This search looks for a crystal among 15 crystals of space group Cm that contain arsenic whose bulk modulus comes to 33 GPa, to within 4 GPa. Each is calculated in turn with PET-MAD-S 1.6 in UPET 0.3.1. Mean nearest-neighbour distance of the candidates, from earlier calculations:

| candidate | mean nearest-neighbour distance (Å) |
|---|---|
| Ga2In3Sb4As | 2.65 |
| In6AsP5 | 2.56 |
| Ga5AsPN3 | 2.05 |
| TaNbAsN | 2.35 |
| WMoAsP3 | 2.32 |
| Al6Sb3As2P | 2.49 |
| Al2Ga4SbAs3P2 | 2.42 |
| Al7Ga2As6P3 | 2.41 |
| TaAsP | 2.52 |
| Ga3AsPN | 2.12 |
| Al3Ga3BiSb3As2 | 2.55 |
| AlGa2In2BAs6 | 2.36 |
| Ga2InSb2As | 2.57 |
| AlGa2AsP2 | 2.38 |
| Ba4CdSnAs4 | 2.94 |

Earlier results on crystals of space group Cm that contain arsenic show a trend: where mean nearest-neighbour distance is larger, bulk modulus is mostly lower. Candidates are chosen with this in mind.

Run 1, Al7Ga2As6P3: 71 GPa. Result too high. Next candidate Ga2InSb2As, mean nearest-neighbour distance 2.57 Å, larger than before. Result 50 GPa. Linear estimate: mean nearest-neighbour distance near 2.70 Å. Ga2In3Sb4As, at 2.65 Å, is nearest among those left and gives 46 GPa. From a linear estimate, the target lies at a mean nearest-neighbour distance of about 2.91 Å. Ba4CdSnAs4 has 2.94 Å and yields 34 GPa. That matches the target of 33 GPa, so this crystal is the answer. Search closed after four runs.